In this example, the question is which of 11 crystals that contain strontium has a formation energy of -1.9404 eV/atom, within 0.1000 eV/atom. We calculate the formation energy for one candidate at a time, using PBE in GPAW 26.7.0. From earlier calculations we already know the volume per atom of each candidate. The table lists them.

```
candidate          structure  volume per atom (Å³)
Sr2InCdBi4             I-4m2                32.144
CsSrCl3                   P1                37.300
SrCaZr2O6              I-42m                13.715
SrCaHfTiO6             F-43m                13.047
SrVO3       cubic perovskite                11.612
SrZn2Ga2                Imm2                20.998
CsSrI2Cl                  Pm                48.378
Sr2NbRuO6             P4/mmm                12.912
Sr4P2O                I4/mmm                26.801
BaSrHf2O6              Fm-3m                14.667
SrBr2                   Pnma                36.268
```

Earlier results for crystals that contain strontium show that those with a larger volume per atom mostly have a higher formation energy. We can use this to guide the choice.

To start, we calculate CsSrCl3 and obtain -2.3477 eV/atom. That falls short, so the next candidate is CsSrI2Cl, with a larger volume per atom of 48.378 Å³. Its result is -1.9741 eV/atom. That value is close enough to the target of -1.9404 eV/atom, and this crystal is the one the search was after. It took two runs.